Tuning the strain normal to the plane of Nb5MoC3N3 (P3m1) by biaxial strain in the (0001) plane

To find the biaxial strain in the (0001) plane that gives Nb5MoC3N3 (P3m1) a strain normal to the plane of 1.55 % (within 0.20 %), we ran a series of SevenNet-l3i5 calculations in SevenNet. Only the settings -1.5, -0.75, +0.75 and +1.5 % can be used here, so any value in between has to be judged from these runs.

Starting at +1.5 %, we obtain -1.54 %.

The current value is too low, and a crystal that is stretched in a plane usually gets thinner across it. This points to +0.75 % as the next setting. The run gives -0.78 %.

A straight line through the last two runs reaches the target at about -1.55 %. The nearest available setting is -1.5 %, which gives 1.47 %.

That meets the target within the tolerance, which ends the search after three runs.